Setting biaxial strain in the (001) plane for a target band gap in Si3Ge3N8 (Cc)

The question is at which biaxial strain in the (001) plane the band gap of Si3Ge3N8 (Cc) reaches 4.87 eV, within 0.05 eV. Calculations with GLLB-SC in GPAW answer it. The structures used here come from an earlier relaxation with PBEsol. Runs are available only at the following settings: 0, +1, +2 and +3 %.

The search starts at +2 %. The value there is 4.48 eV. The value is too low. One run gives no direction. The second run, at +3 %, yields 4.09 eV.

A linear estimate from the last two runs puts the target near +1.0 %. The run is made at +1 %, the closest setting. The result is 4.84 eV. This is close enough to the target. No further runs are needed.